Which of 14 crystals that contain nitrogen has a density of 6.77 g/cm³, within 0.30 g/cm³? This was determined by calculating the density of one candidate at a time in MACE with MACE-MPA-0. The mean atomic mass is already known for every candidate and is listed below.

```
candidate  structure  mean atomic mass (u)
Cr3PtN         Pm-3m                 73.02
TiVN          P4/nmm                 37.61
Ta2V2CN3        C2/m                 64.73
YAl2N3         P-3m1                 30.82
Zr5CN4          I4/m                 52.42
YSc5N6         P-3m1                 33.14
Sc2GaInN4       P2/m                 41.31
Ga2InBN4          Cm                 40.14
Ba2ZrHfN4       P4mm                 75.05
Al2BN3            Cm                 17.80
Y2ScInN4         R3m                 49.20
In3PN2            Cm                 67.24
Ta8N5         P4/mmm                116.74
In5AsP3N         R3m                 75.60
```

Since earlier results for crystals that contain nitrogen show that a higher density is mostly found together with a higher mean atomic mass, the candidates were chosen accordingly.

The first candidate is In3PN2, for which a density of 5.88 g/cm³ is obtained. To bring the result up, Ba2ZrHfN4 was tried, having a higher mean atomic mass of 75.05 u. It gives 6.71 g/cm³. This crystal is thus the one that was sought, found after two runs.